For Li6AsP (P-6m2), the biaxial strain in the (10-10) plane giving a minimum direct gap of 1.42 eV, within 0.03 eV, was sought. The runs used PBE in GPAW 26.7.0. Runs were available for 0, +1.5, +3 and +4.5 %, and only for these.

The first run, at 0 %, gave 1.98 eV. The first run used a setting at one end of the range and gave a value that was too high. The search therefore moved to the only side left and tried +3 %, which gave 1.61 eV. The straight line through the last two points crossed the target at about +4.5 %. At +4.5 %, the nearest setting, the result was 1.43 eV. With 1.43 eV at +4.5 %, the target of 1.42 eV was met. In total, three runs were made.